## The band gap of Al3GaO6 (Cm) as a function of biaxial strain in the (010) plane

Using r2SCAN in the unnamed plane-wave code, I searched for the biaxial strain in the (010) plane that brings the band gap of Al3GaO6 (Cm) to 4.95 eV, within 0.03 eV. The available settings are -4.5, -3, -1.5 and 0 %. No runs are possible between or beyond these values.

The search began at 0 %, with a result of 4.76 eV.

The first run, made at the limit of the available settings, produced a value that was too low. All remaining candidates therefore lay on one side of it, and of these I took -1.5 %, which gave 4.97 eV.

Since this lies within the tolerance, no further runs were needed. The search took two runs in total.

Exactly 4.95 eV would be reached at about -1.36 %, by interpolation between the runs.